To establish the biaxial strain in the (001) plane that gives NbP (I4_1md) a density of 6.684 g/cm³, within 0.010 g/cm³, a series of PBEsol calculations is run in VASP. Calculations are available only at -3, -2, -1 and 0 %.

The search begins at 0 %, where the result is 6.621 g/cm³.

Stretching a crystal usually lowers its density, as is known. As the value so far is too low, the search continues with -1 %, which produces 6.687 g/cm³.

This is within the tolerance of the target, and the search ends here.

By interpolation between the runs, the exact target of 6.684 g/cm³ would correspond to about -0.95 %.